The question is which of 13 crystals of space group I4/m has a band gap of 1.040 eV, within 0.100 eV. We calculate the band gap one candidate at a time with LDA in VASP. Here is the formation energy of each candidate, taken from earlier calculations:

| candidate | formation energy (eV/atom) |
|---|---|
| Sr2TiSnO6 | −3.1154 |
| TiSnPb2O6 | −2.2110 |
| Ca2TaBiO6 | −2.8112 |
| ZrSnPb2S2O4 | −1.7211 |
| ZnIn2SiO6 | −2.0295 |
| Sr2ZrHfS2O4 | −3.0365 |
| Li2InCl5 | −1.5615 |
| Li2BiCl5 | −1.5226 |
| ZnAl2SiO6 | −2.3288 |
| Li2PCl5 | −1.2246 |
| ZnGa2SiO6 | −1.9214 |
| AlFeBi2O6 | −1.9629 |
| Ca2TaAlO6 | −3.5054 |

Earlier results for crystals of space group I4/m show that a higher formation energy mostly goes with a smaller band gap. We use that to guide the choice.

First up is ZnAl2SiO6, with a band gap of 1.851 eV. Too high. Next is ZnGa2SiO6, whose formation energy is higher at −1.9214 eV/atom, and it gives 1.038 eV. This is the crystal we were looking for, so the search stops after two runs.